## Selecting from crystals that contain copper by formation energy

The target is a formation energy of -2.566 eV/atom, with a tolerance of 0.060 eV/atom. We compute candidates from 10 crystals that contain copper one after the other, using PBE+U in VASP 6.6.1. We start from the mean atomic mass, which is known for all candidates:

| candidate | mean atomic mass (u) |
|---|---|
| FeCu2O3 (Pc) | 38.5 |
| V2FeCuO6 (R3) | 31.7 |
| MnNi3Cu4O8 (R-3m) | 38.3 |
| CoCu2F5 (C2/c) | 35.1 |
| V2CrCuO6 (C2) | 31.3 |
| LiV2Cu3F12 (Cmmm) | 29.3 |
| Zr2MnCuF11 (C2/m) | 34.0 |
| YMn3CuO8 (P3m1) | 34.3 |
| FeCuAsO4 (Pnma) | 36.9 |
| Gd3Cu11B4 (P6/mmm) | 67.4 |

Earlier results for crystals that contain copper show that those with a higher mean atomic mass mostly have a higher formation energy. This guides the choice of the next candidate.

The first candidate is CoCu2F5, and its formation energy comes out as -1.859 eV/atom.

Since the result is too high, we go to a lower mean atomic mass: LiV2Cu3F12, at 29.3 u, gives -2.525 eV/atom.

The result lies within the tolerance. We take this crystal as the answer and end the search.